### Matching a wanted volume per atom for Sn (diamond) by adjusting the biaxial strain in the plane normal to [111]

The task is to find the biaxial strain in the plane normal to [111] that puts the volume per atom of Sn (diamond) at 35.1 Å³, with a tolerance of 0.1 Å³. We calculate with LDA, using the unnamed plane-wave code. The available settings are -0.83, 0, +2.08 and +2.5 %. There are no runs at any other setting.

We start at +2.08 %. That gives 34.9 Å³. The value so far is too low. Since stretching a crystal usually gives it more volume, the next setting to try is +2.5 %, on the side that this points to. It gives 35.1 Å³. Inside the tolerance. The search finishes after two runs.